## Strain along [001] under uniaxial stress and the effective hole mass of ZnSn3O4 (I4mm)

At which strain along [001] under uniaxial stress does the effective hole mass of ZnSn3O4 (I4mm) come to 1.19 mₑ, within a tolerance of 0.01 mₑ? This is established through calculations with PBE+D3(BJ) using VASP. Only the settings -2, -1, 0, +1 and +2 % are accessible to calculation.

At +1 %, the first run produces a value of 1.16 mₑ. As the value is too low and the direction of change is not yet known, a second run at 0 % is performed, with a result of 1.18 mₑ. This value lies within the tolerance, and the search concludes.